Determination of the pressure at which Sr2MoO4 (I4/mmm) reaches a specified lattice parameter c

The aim is to determine the pressure for which Sr2MoO4 (I4/mmm) attains a lattice parameter c of 12.8149 Å, within a tolerance of 0.0100 Å. The calculations are carried out in CP2K with PBE. Calculations are available only at the following settings: 0, 2, 4 and 8 GPa.

Starting at 0 GPa, the value obtained is 13.0808 Å.

So far the result is too high. It is known that pressure usually shortens the lattice parameters. The search therefore moves to 2 GPa, which yields 13.0044 Å.

Linear estimation from the two latest results suggests a setting of about 7.0 GPa. The nearest one available, 8 GPa, returns 12.8082 Å.

This lies within the tolerance around the target of 12.8149 Å, and the search ends after three runs.